We search for the strain along [001] under uniaxial stress that gives Ge2Sn2Te3Se (Cm) a uniaxial stress of -0.223 GPa within 0.030 GPa. The uniaxial stress is calculated with PET-OMat-S in UPET. Only the settings -1.5, -0.75, +0.75 and +1.5 % are available for calculation.

At +0.75 %, the first run yields 0.142 GPa. The last result was too high. The relevant physical fact is that more stretching needs more tensile stress. Accordingly, -0.75 % was chosen next. This run gave -0.224 GPa. The deviation from -0.223 GPa is within the tolerance. In total, the search took two runs. An interpolation between the runs gives about -0.746 % for exactly -0.223 GPa.